The task is to identify which of 12 crystals of space group P4mm has a refractive index of 1.65 within 0.03. Candidates are calculated one after another with PBEsol, using Quantum ESPRESSO 7.5. The candidates are listed below together with their band gap, taken from earlier calculations.

| candidate | band gap (eV) |
|---|---|
| CsKIBr | 3.923 |
| MgZnO2 | 1.887 |
| NaNbO3 | 1.713 |
| SrTiO3 | 1.863 |
| CsKHCl | 2.874 |
| LiNbO3 | 1.819 |
| Sr2H2BrCl | 3.667 |
| RbNbO3 | 1.654 |
| BaTiO3 | 1.824 |
| CaTiO3 | 2.224 |
| Ba2BrClF2 | 4.966 |
| Cs2LiAgCl4 | 2.530 |

In earlier results for crystals of space group P4mm, the band gap and the refractive index mostly change in opposite directions. This relation, limited to crystals of space group P4mm, served as a guide in the search. Starting with Cs2LiAgCl4, a value of 1.74 is obtained. With the result above the target, CsKHCl is selected next for its larger band gap of 2.874 eV. This yields 1.63. This crystal is thus the one sought, and no further candidates were calculated. In total, two runs were made.